We have 11 crystals of space group Pa-3. We want one with a linear thermal expansion coefficient at 300 K of 6.6 ×10⁻⁶/K, give or take 0.2 ×10⁻⁶/K. Each candidate is calculated in turn, using PBEsol in VASP 6.6.1.

Before we start, here is the formation energy of each candidate, taken from earlier calculations.

```
candidate  formation energy (eV/atom)
PtSb2                         -0.5049
PdAs2                         -0.3583
PtBi2                         -0.2433
CoSe2                         -0.3774
PtP2                          -0.7838
FeSe2                         -0.4500
CuSe2                         -0.1126
NiAs2                         -0.2915
PtAs2                         -0.5501
OsS2                          -0.5070
OsTe2                         -0.1153
```

We can use a trend seen in crystals of space group Pa-3. Those with a higher formation energy mostly have a larger linear thermal expansion coefficient at 300 K.

We begin with CuSe2. Its calculated linear thermal expansion coefficient at 300 K is 14.4 ×10⁻⁶/K. Above the target, so the next candidate should have a lower formation energy. PtP2, at -0.7838 eV/atom, gives 4.9 ×10⁻⁶/K. With the result below the target, the search moved to PtAs2, whose formation energy is higher at -0.5501 eV/atom, and obtained 6.6 ×10⁻⁶/K. That is our crystal. In total we made three runs.